The band gap of BaTiO3 (Amm2) depends on the strain along [100] under uniaxial stress. Which strain along [100] under uniaxial stress gives 2.38 eV, within 0.01 eV? PBE calculations in VASP 6.6.1 are used to find out. Runs are available only at -2.4, -1.6, -0.8 and 0 %.

Starting at −2.4 % gives 2.52 eV. The first run used the setting at the end of the range, and its value was too high. Only settings on one side remain. The next run uses −0.8 % and gives 2.40 eV. The last step moved toward the target but stopped short. A run further on, at 0 %, gives 2.34 eV. The search ends without a match. −0.8 % and 0 % are neighbours, and 2.38 eV falls between their results. Neither is close enough. Closest: −0.8 % at 2.40 eV. Linear interpolation puts the target near −0.53 %.